Which pressure brings the mean nearest-neighbour distance of CdO (rock salt) to 2.325 Å, within 0.002 Å? Calculations with PBEsol in the unnamed plane-wave code can answer this. The available settings are limited to 0, 2, 4, 6 and 8 GPa, so the answer has to be taken from among these.

At 2 GPa, the calculation gives 2.335 Å. Because pressure usually brings the atoms closer together, and the current value is too high, the appropriate next step is 6 GPa. The run there gives 2.316 Å. Linearly, the target would be reached at about 4.1 GPa. The nearest setting available is 4 GPa, and it yields 2.325 Å. This agrees with 2.325 Å within the tolerance, so no further runs are needed.